At what biaxial strain in the (0001) plane does ScGa2InO6 (R3) reach a minimum direct gap of 2.753 eV, within 0.010 eV? I worked it out with PBE calculations in VASP. The only settings I can do runs at are -1.5, -0.75, 0, +0.75 and +1.5 %.

I started at 0 % and got 2.687 eV.

The value is below the target, and with a single point I can't tell the direction, so I tried -0.75 % next, which gives 2.751 eV. This is close enough to 2.753 eV, so no further runs were needed.